We sought the share of Al replaced by Ga at which the band gap of AlAs (zinc blende) reaches 1.521 eV, within 0.020 eV, using r2SCAN calculations in GPAW. Runs are available at 0, 25, 50, 75 and 100 % and at no other settings.

At 75 %, the calculated value is 1.300 eV. This is too low, and since a single run does not indicate which direction to take, a second run was performed at 100 %. It gives 0.960 eV. A linear estimate based on the last two points places the target near 59 %. We therefore ran at 50 %, the closest setting available, and obtained 1.470 eV. The previous step fell short of the target while moving the right way. The next setting, 0 %, gives 1.821 eV. As the target falls between the results for 0 % and 50 %, the next run was placed at 25 %. The value obtained is 1.516 eV. With the target of 1.521 eV now matched within the tolerance, the search ends after five runs. Exactly 1.521 eV would be expected near 24.6 %, as estimated by interpolation between the runs.